Target for this series: an in-plane stress of 1.179 GPa for Ge3Sn (P-4m2), within 0.200 GPa, by adjusting the biaxial strain in the (100) plane. Calculations are done with PBE in GPAW 26.7.0. No settings other than -2, -1, +1 and +2 % could be computed in this series.

A first calculation was made at −1 %. It gave −1.147 GPa. Since the value so far is too low and more stretching needs more tensile stress, the search continued with +1 %. This run gave 1.081 GPa. This result falls within the accepted tolerance around the target of 1.179 GPa. No further setting was tested.